# Which of the crystals that contain scandium reaches the wanted effective electron mass

The aim is to find, among 13 crystals that contain scandium, a crystal whose effective electron mass is 0.941 mₑ to within 0.030 mₑ. The effective electron mass was computed with PBE in CP2K, one candidate at a time. All structures were taken from an earlier relaxation with PBEsol. The following table lists the band gap of each candidate, taken from earlier calculations.

| candidate | band gap (eV) |
|---|---|
| La2ScInO6 (Fm-3m) | 2.387 |
| Y3ScO6 (R3) | 4.532 |
| Sc2O3 (P-3m1) | 3.479 |
| La2LuScO6 (Pm) | 3.516 |
| Sr2ScTaO6 (Amm2) | 1.480 |
| ScAlGaInSe6 (R3) | 0.563 |
| La2ScAlO6 (Fm-3m) | 3.042 |
| ScAlInN3 (Imm2) | 1.908 |
| Sc3AlInN5 (I4mm) | 0.354 |
| Y2ScAlGaN5 (Cm) | 0.922 |
| ScAl2InO6 (R3) | 3.511 |
| MgSc2O4 (spinel) | 3.939 |
| ScGa3O6 (R3) | 3.321 |

Earlier results for crystals that contain scandium show that those with a larger band gap mostly have a larger effective electron mass. We use this to guide the choice of candidates.

The search begins with Sc3AlInN5. Its effective electron mass is 0.254 mₑ.

Since the result is too low, we moved to a larger band gap and calculated Sc2O3 (3.479 eV), obtaining 0.921 mₑ.

This crystal is the one we were looking for, and the search ends here.